# Finding a crystal with a given maximum zone-centre phonon frequency without LO shift among crystals that contain indium

Here we search 11 crystals that contain indium for one whose maximum zone-centre phonon frequency without LO shift comes to 180.1 cm⁻¹ within 20.0 cm⁻¹. Calculations with r2SCAN in the unnamed plane-wave code are run for one candidate at a time. We begin with what earlier calculations tell us: the bulk modulus of every candidate, shown in the table below.

```
candidate          bulk modulus (GPa)
Al3InO6 (R-3)                     194
ScGa2InO6 (P-3m1)                 201
AlIn3Sb3P (R3m)                    52
TaInO4 (P2/c)                     190
GaInO3 (P6_3/mmc)                 198
In3SbP2 (I-4m2)                    58
Sc3InN4 (Pm-3m)                   206
In2AuSb3 (Imm2)                    47
Ga3InSb4 (Amm2)                    49
In6Sb3As2P (P3m1)                  50
ScGaIn2O6 (R3)                    188
```

Earlier results for crystals that contain indium show that those with a higher bulk modulus mostly have a higher maximum zone-centre phonon frequency without LO shift. We used this to guide our choice of candidates.

We start with ScGa2InO6. Its maximum zone-centre phonon frequency without LO shift is 686.8 cm⁻¹. That lies above the target, so we move to In2AuSb3, which has a lower bulk modulus of 47 GPa. The calculation gives 166.2 cm⁻¹. This is the crystal we were looking for, so the search ends here after two runs.